Determination of the biaxial strain in the (001) plane at which ZnGeN2 (Pna2_1) attains a specified band gap

At which biaxial strain in the (001) plane does the band gap of ZnGeN2 (Pna2_1) come to 1.744 eV, to within 0.008 eV? This is answered here by PBE calculations using GPAW 26.7.0. No settings other than -2.4, -1.2, 0, +1.2 and +2.4 % are available for runs.

The search is begun at 0 %, where 1.705 eV is found. Too low a value is obtained, and with one run alone the direction cannot be judged. A second run at +2.4 % gives 1.491 eV.

Since the last step increased the distance to the target, the search is turned to −1.2 %, where 1.747 eV is obtained. The tolerance is met, and no further runs are needed. In all, three runs were made.